**Notes on biaxial strain in the (0001) plane and the target mean nearest-neighbour distance of Zn2TeSe (R3m)**

The mean nearest-neighbour distance of Zn2TeSe (R3m) should come to 2.487 Å (tolerance 0.001 Å). The biaxial strain in the (0001) plane is varied, and each setting is calculated with LDA in SIESTA. Runs can be done only at 0, +0.5, +1 and +1.5 %.

Run 1, at 0 %, yields 2.483 Å.

Stretching a crystal usually moves its atoms apart. With the value too low, that points to +0.5 % as the next setting. Result: 2.487 Å.

This meets the target of 2.487 Å. Search ends.